The mean nearest-neighbour distance across crystals of four elements: finding a match

Our goal is a crystal with a mean nearest-neighbour distance of 1.8525 Å, within 0.0200 Å, among 9 crystals of four elements. With RPBE in SIESTA, we calculate one candidate at a time until we find one.

Below you find the mean atomic mass of each candidate, taken as known before the search starts.

```
candidate   structure  mean atomic mass (u)
AlGaInP3         P3m1                  50.7
LaLuCl2O2        Imma                  69.5
TiCuPtW          P4mm                 122.6
Sr4CoCuN4        C2/m                  52.9
LaAlGaAu3        P2/m                 137.8
TiPbSO2        P4/mmm                  63.8
BaSrTi2O6        P4mm                  41.7
Li2ZnGe2O6         P2                  29.1
Cd5TeSe2S2        R3m                  91.2
```

We can guide the search with a trend seen in earlier results for crystals of four elements: where the mean atomic mass is higher, the mean nearest-neighbour distance is mostly larger as well.

We begin the search with BaSrTi2O6, obtaining a mean nearest-neighbour distance of 2.0830 Å. The result lies above the target. Following the rule of thumb, we pick a crystal whose mean atomic mass is lower, namely Li2ZnGe2O6 (29.1 u), and obtain 1.8443 Å. This is the crystal we wanted, found after two runs.